Matching a required ionisation energy among films that contain tellurium

Which of 9 films that contain tellurium has an ionisation energy of 4.7 eV, within 0.1 eV? The ionisation energy is calculated with r2SCAN in VASP 6.6.1, one candidate at a time.

Each candidate's band gap, as found in earlier calculations, appears in the table below.

```
candidate        crystal structure    film  band gap (eV)
Hg2TeSe(11-20)                 R3m   4.6 Å          1.450
Bi2TeO2(101)                I4/mmm   3.8 Å          1.095
ZnCdTe2(11-20)                P3m1   4.4 Å          2.874
ScCuTe2(11-20)                P3m1   8.5 Å          1.202
CdAg2SiTe4(100)              I-42m  12.5 Å          1.005
CdPbTeSe(11-20)                R3m   6.4 Å          1.989
MgPb2Te2Se(110)               I4mm  12.6 Å          0.922
Pb4TeSeS2(100)                C2/m  14.0 Å          1.457
Cd2TeS(11-20)                  R3m   8.7 Å          1.817
```

Earlier results for films that contain tellurium show that those with a larger band gap mostly have a higher ionisation energy. This guides the choice among the candidates.

Starting with Hg2TeSe(11-20), the result is 5.4 eV.

To lower the result, a crystal with a smaller band gap is taken: MgPb2Te2Se(110) (0.922 eV). Its result is 4.6 eV.

Its result meets the target of 4.7 eV within the tolerance, and the search among the crystals ends.